Goal: a minimum direct gap of 1.422 eV, within 0.100 eV, among 13 crystals of space group I-4. The minimum direct gap comes from r2SCAN+rVV10 calculations in VASP, one candidate at a time. The crystal structures had been relaxed with PBEsol before these calculations. The following table gives the known mean atomic mass for every candidate.

<table>
<tr><th>candidate</th><th>mean atomic mass (u)</th></tr>
<tr><td>AlGaIn2N4</td><td>48</td></tr>
<tr><td>ZrSnSe4</td><td>88</td></tr>
<tr><td>In2CdTe4</td><td>122</td></tr>
<tr><td>AlGaIn2Sb4</td><td>102</td></tr>
<tr><td>Tl2CdTe4</td><td>147</td></tr>
<tr><td>HfSnTe4</td><td>135</td></tr>
<tr><td>BaSrTiSnO6</td><td>49</td></tr>
<tr><td>HfSnS4</td><td>71</td></tr>
<tr><td>AlGaCu2S4</td><td>44</td></tr>
<tr><td>AlInCu2Te4</td><td>97</td></tr>
<tr><td>BaCaTiSnO6</td><td>44</td></tr>
<tr><td>SiGeSn2O8</td><td>39</td></tr>
<tr><td>Ga2CdTe4</td><td>109</td></tr>
</table>

For crystals of space group I-4, earlier results suggest that a higher mean atomic mass mostly goes with a smaller minimum direct gap, and the choice of candidates follows this. SiGeSn2O8 is calculated first and gives 2.338 eV. Too high, so I pick HfSnS4, whose mean atomic mass is higher at 71 u. Its result is 2.056 eV. A straight line through the last two results puts the target at a mean atomic mass of about 143 u. Of those left, Tl2CdTe4 comes nearest (147 u). It gives 0.183 eV. A linear estimate from the last two results gives a mean atomic mass of about 97 u. The closest remaining candidate is AlInCu2Te4 (97 u). Its result is 0.997 eV. That is too low, so the next candidate should have a lower mean atomic mass: ZrSnSe4, with 88 u. It gives 1.385 eV. The search is complete after five runs, since this crystal is the one that was looked for.